Which of 13 crystals that contain boron has a density of 5.0 g/cm³, within 0.4 g/cm³? The density is calculated for one candidate at a time, with PBE+D3(BJ) in VASP.

Each candidate's mean atomic mass is available beforehand and is shown in the table.

| candidate | structure | mean atomic mass (u) |
|---|---|---|
| BN | P-1 | 12 |
| BBi | Fmm2 | 110 |
| CePt3B | P4mm | 147 |
| BN | P-6m2 | 12 |
| BN | Cm | 12 |
| BAs | zinc blende | 43 |
| HfB4 | P6_3/mmc | 44 |
| BN | R3m | 12 |
| HfB2 | P6/mmm | 67 |
| TiB | Cmcm | 29 |
| BC | C2/m | 11 |
| HfB | rock salt | 95 |
| BN | C2/m | 12 |

For crystals that contain boron, earlier results indicate that a higher mean atomic mass mostly goes with a higher density, and the choice of candidates is guided by this. For BC, taken first, the result is 2.5 g/cm³. The result falls short of the target. The next candidate therefore has a higher mean atomic mass: BAs (43 u), which gives 5.2 g/cm³. This crystal is therefore the one that was sought, and the search ends here.